The aim is to find the pressure at which the volume per atom of AgAuPdBi (R-3m) reaches 19.276 Å³, within 0.100 Å³, using r2SCAN calculations in the unnamed code. For now, the runs are limited to the settings 0, 5, 10 and 20 GPa.

A first run at 10 GPa comes out at 17.891 Å³. At present the value is too low. Physics tells us that pressure lowers the volume per atom, so 5 GPa comes next. Its result is 18.511 Å³. Next, 0 GPa is chosen as the setting nearest to -1.2 GPa, where a straight line through the last two runs meets the target. It gives 19.296 Å³. The search is complete after three runs, since the value meets the tolerance.

Listed here, in the order they were made, are all the runs covered in this report.

| pressure (GPa) | volume per atom (Å³) |
|---|---|
| 10 | 17.891 |
| 5 | 18.511 |
| 0 | 19.296 |